Which of 8 crystals of space group R-3m has a density of 6.10 g/cm³, within 0.07 g/cm³? The density is calculated with PBEsol in VASP, one candidate at a time. Each candidate is listed with its known mean atomic mass:

```
candidate    mean atomic mass (u)
CrAl2FeCo4                     50
SnSb2Te2Se2                   111
NiCu5O8                        36
PdPt                          151
SnPb4Se3S2                    125
Nb4C3                          58
Zr3TiN4                        47
NaYS2                          44
```

Among crystals of space group R-3m, those with a higher mean atomic mass have mostly had a higher density in earlier results, and the search uses this.

Starting with SnSb2Te2Se2 gives a density of 6.63 g/cm³. The value lies above the target, so Nb4C3 is chosen for its lower mean atomic mass, 58 u. It yields 7.91 g/cm³. Nb4C3 gives a result further from the target, contrary to the rule of thumb. So more than mean atomic mass matters. A crystal with a lower mean atomic mass is required, as the last value is too high. NiCu5O8, whose mean atomic mass is 36 u, yields 6.12 g/cm³. This is within the tolerance, and the search stops at this crystal after three runs.